Among 9 antimony-doped crystals that contain tin, we seek one whose change in volume per atom is 0.43 %, to within 0.10 %. Each candidate is calculated in turn with PBEsol, using VASP.

For each candidate, the distance to the site's neighbours has already been calculated. The table gives these values.

```
candidate	crystal structure	defect	mean distance to neighbours (Å)
Ge4SnTe5	Cm	Sb-doped, cell of 30 atoms	2.887
Ba2TiSnO6	Fm-3m	Sb-doped, cell of 40 atoms	2.043
SiSn	P3m1	Sb-doped, cell of 24 atoms	2.691
Sn4Se5S3	Cm	Sb-doped, cell of 24 atoms	2.975
Ni3Sn2S2	R-3m	Sb-doped, cell of 28 atoms	2.737
HfSnS4	P2_1	Sb-doped, cell of 24 atoms	2.540
ScAuSn	half-Heusler	Sb-doped, cell of 24 atoms	2.809
Si14GeSn	P-42m	Sb-doped, cell of 32 atoms	2.593
SiGe2Sn3N8	C2/m	Sb-doped, cell of 28 atoms	2.105
```

The choice is guided by a tendency seen in earlier results for antimony-doped crystals that contain tin: a larger distance to the site's neighbours mostly goes with a smaller change in volume per atom.

The first calculation, for Sb-doped Sn4Se5S3, yields a change in volume per atom of 0.03 %.

As the result is too low, we proceed to Sb-doped ScAuSn, whose distance to the site's neighbours of 2.809 Å is smaller. The calculation gives 0.23 %.

A linear estimate from the last two results places the target near a distance to the site's neighbours of 2.643 Å. The closest remaining candidate is Sb-doped SiSn, with 2.691 Å. It yields 0.43 %.

The value is within the tolerance of the target, and this crystal is the one sought.